To find which of 13 crystals of three elements came to a shear modulus of 111.9 GPa, within 4.0 GPa, candidates were calculated singly in UPET with PET-MAD-S 1.6.

The mean nearest-neighbour distance of each candidate, known from earlier calculations, was as follows.

```
candidate	structure	mean nearest-neighbour distance (Å)
ZrTaV4	F-43m	2.70
NaSnN	P6_3mc	2.29
Ta2MoN3	P-6m2	2.20
In4TeS3	C2/m	2.58
PdSnS	Pca2_1	2.50
TiWO4	Pmn2_1	1.94
Cd3Se2S	Immm	2.77
Al5Sb3As2	I-4m2	2.58
Ca3PI3	Pm-3m	3.09
Sc2Sn2Te5	Cm	2.93
LiScSn	half-Heusler	2.73
NbV3N5	Cm	1.93
BaPtPb	P2_13	2.90
```

Earlier results for crystals of three elements showed that those with a larger mean nearest-neighbour distance mostly had a lower shear modulus, and this guided the choice of candidates.

The search began with NaSnN, which gave 46.5 GPa. The value lay below the target, so NbV3N5, with a smaller mean nearest-neighbour distance (1.93 Å), followed. It gave 115.7 GPa. The search ended here, since this was the crystal that had been sought.